# Search for a given Young's modulus in crystals of space group Cm that contain oxygen

One candidate at a time, MACE-MPA-0+D3(BJ) runs in MACE 0.3.16 look for a crystal among 16 crystals of space group Cm that contain oxygen with a Young's modulus of 115 GPa, within 6 GPa.

The volume per atom of every candidate is known from earlier calculations and listed below.

```
candidate       volume per atom (Å³)
Zr3Hf3SN6O2                   12.645
HfIn2GeO7                     14.329
Zn3Al2GaTl3O12                12.211
Zr5HfN6O3                     12.150
HfIn2SiO7                     13.775
ScGa2InO6                     11.878
Ti4SN4O                       16.756
LaLu5ScAlO12                  13.034
ZrTiPb2O6                     13.991
MgZn2Be2O5                     9.680
HfGeN2O                       15.409
Li4Sn2S5O                     19.522
Bi4TeSe4O                     28.826
MgZnCdO3                      13.343
ScZn2Al3O8                    10.377
MgZnCd2O4                     14.185
```

Since a larger volume per atom has mostly meant a lower Young's modulus for crystals of space group Cm that contain oxygen in earlier results, the next candidate is picked by its volume per atom.

Zn3Al2GaTl3O12 comes first. Its Young's modulus is 125 GPa. To come down, the next choice is LaLu5ScAlO12, whose volume per atom of 13.034 Å³ is larger. It gives 138 GPa. LaLu5ScAlO12 breaks the rule of thumb and moves away from the target. Since volume per atom is not all that counts, the search goes on. To come down, the next choice is HfGeN2O, whose volume per atom of 15.409 Å³ is larger. It gives 111 GPa. With this result the search has found its crystal, after three runs.